For Na3LiZn2S4 (Imm2), the pressure is sought at which the volume per atom comes to 14.6 Å³, with a tolerance of 0.2 Å³. Each run is a PBEsol calculation in VASP. Calculations are available only at 0, 5, 10 and 20 GPa.

Beginning at 0 GPa, the calculation returns 19.4 Å³. So far the value is too high. It is known that pressure lowers the volume per atom. The next run accordingly used 5 GPa and obtained 17.3 Å³.

From a linear estimate through the last two points, the target lies at about 11.4 GPa. The next run therefore uses 10 GPa and gives 16.1 Å³. A linear estimate from the last two runs places the target near 16.3 GPa. The closest setting that can be used is 20 GPa, and it yields 14.5 Å³. The result is close enough to 14.6 Å³ to lie within the tolerance, so the search stops here.